## Search over biaxial strain in the (11-20) plane for a chosen in-plane stress of CdTe (wurtzite)

Question: at which biaxial strain in the (11-20) plane does the in-plane stress of CdTe (wurtzite) reach 0.6 GPa, within 0.1 GPa? I answer it with PBEsol calculations in GPAW. The settings available to me are -2, -1, +1 and +2 %, and no others.

The first setting I try is +2 %. Result: 1.3 GPa.

The last result is too high, and more stretching needs more tensile stress. I therefore chose +1 % as the next setting. Result: 0.6 GPa. That is within the tolerance, so I stop here after two runs.